Biaxial strain in the (001) plane as a means to set the strain normal to the plane of Fe5Ni3Pt2 (P4/mmm)

At which biaxial strain in the (001) plane does the strain normal to the plane of Fe5Ni3Pt2 (P4/mmm) come to 1.1 %, within 0.1 %? This is answered with PET-OMat-S in UPET. The calculations cover only the settings -1, -0.5, +0.5 and +1 %.

The first setting is +1 %. It gives −1.1 %. The next run uses +0.5 % and gives −0.6 %. This choice follows from the last result, which was too low, and from the fact that a crystal that is stretched in a plane usually gets thinner across it. A straight line through the last two points crosses the target at about −1.20 %. The run at −1 %, the nearest setting, gives 1.1 %. This lies close enough to the target of 1.1 %. The search stops after three runs.